Among 12 films with (11-20) faces, we look for one with an electron affinity of 3.780 eV, within 0.100 eV. The electron affinity is calculated with vdW-DF2 using SIESTA, for one candidate after another. The crystal structures were relaxed beforehand with PBE, a different method from the one used for these values. We begin with what is already known. Earlier calculations provide the band gap for every candidate, and these values are collected here.

```
candidate	crystal structure	film	band gap (eV)
LiNbO3(11-20)	R3c	5.2 Å	3.276
Na3ICl2(11-20)	P-3m1	8.5 Å	3.208
ZnGeSeC(11-20)	R3m	3.5 Å	1.572
MgSnN2(11-20)	P3m1	3.5 Å	1.266
MnCdTe2(11-20)	R3m	6.9 Å	0.154
Ga2SbAs(11-20)	P3m1	8.4 Å	0.967
Ga2PN(11-20)	P3m1	7.1 Å	1.006
ZnGeN2(11-20)	R3m	4.8 Å	0.494
B2PN(11-20)	R3m	7.3 Å	0.615
KCaCO3F(11-20)	P-6m2	12.9 Å	3.878
Al5As3P2(11-20)	R3m	4.0 Å	2.299
K2HCl(11-20)	R-3m	4.3 Å	3.486
```

The choice is guided by earlier results for films with (11-20) faces. In these, a larger band gap mostly comes with a smaller electron affinity.

Our first choice is ZnGeN2(11-20), and its electron affinity turns out to be 5.372 eV. This is above the target. A larger band gap should help. Al5As3P2(11-20) has a band gap of 2.299 eV, and its result is 3.518 eV. That is too low, so the next candidate should have a smaller band gap: ZnGeSeC(11-20), at 1.572 eV. It gives 3.741 eV. This crystal therefore meets the target, and the search stops after three runs.